Finding a suitable minimum direct gap among crystals that contain aluminium

The task is to find, among 13 crystals that contain aluminium, a crystal whose minimum direct gap is 1.668 eV, to within 0.070 eV. Each candidate is calculated in turn with r2SCAN in VASP.

Each candidate's mean nearest-neighbour distance has been calculated before, and the values are summarised below.

```
candidate    structure  mean nearest-neighbour distance (Å)
Al3Ga3Sb5As       P3m1                                2.609
Al8SbAs7            Pm                                2.468
Al2Ga6AsP7        P3m1                                2.369
Al3Ga3As2P4       Pmm2                                2.385
Al3CuAs2Te2      P-4m2                                2.506
Al3GaP4           Amm2                                2.367
YAl2N3            Immm                                2.065
AlCuSe2           R-3m                                2.328
TaNbAl2O8         Immm                                1.938
Al4SbAs2P          I-4                                2.448
Al2GaInS6        P-6m2                                2.443
AlGaSbAs           R3m                                2.512
TaAlSiGeO8       I-4m2                                1.727
```

Earlier results for crystals that contain aluminium show that those with a larger mean nearest-neighbour distance mostly have a smaller minimum direct gap, and this guides the choice of candidates.

We begin with Al3CuAs2Te2. Its minimum direct gap comes out as 1.084 eV.

That is too low, so the next candidate should have a smaller mean nearest-neighbour distance: Al2Ga6AsP7, at 2.369 Å. It gives 1.714 eV.

This crystal therefore meets the target, and the search stops after two runs.